# Memo: formation energy requirement and candidate selection among crystals that contain zirconium

Using VASP with PBEsol, 16 crystals that contain zirconium are screened one at a time for a formation energy of -0.6851 eV/atom, within 0.1000 eV/atom. Earlier calculations give the volume per atom for every candidate, as listed below.

| candidate | volume per atom (Å³) |
|---|---|
| Zr5Hf5Pt6 (Amm2) | 19.035 |
| Zr2TiN3 (P-3m1) | 10.990 |
| ZrSnSe2S2 (C2) | 29.249 |
| ZrSnPb2O6 (I4/m) | 13.701 |
| Sr2ZrVO6 (P4/mmm) | 12.747 |
| Sr2ZrHfO6 (Cm) | 13.966 |
| ZrHf3N4 (P-6m2) | 11.453 |
| Zr10AlGaSn6 (P-31m) | 20.869 |
| Zr2TiSiO8 (Cmm2) | 10.834 |
| Zr3CrN4 (R-3m) | 10.907 |
| ZrHfTi2N4 (P4/mmm) | 10.578 |
| Zr3HfSn4S16 (P2/m) | 23.042 |
| Zr2CoCuSn2 (P3m1) | 18.144 |
| Sr2ZrNbO6 (P4/mmm) | 13.549 |
| ZrTi2NbO8 (P-4m2) | 10.220 |
| ZrNbSiGe (Pmm2) | 17.048 |

For crystals that contain zirconium, earlier results link a larger volume per atom to a higher formation energy in most cases. The choice of candidates follows that trend.

Run 1: Zr5Hf5Pt6, with -0.8521 eV/atom. The value is below target. A larger volume per atom should help, so Zr10AlGaSn6 (volume per atom 20.869 Å³) was run next and gives -0.7108 eV/atom. Since this crystal fits, the search stops after two runs.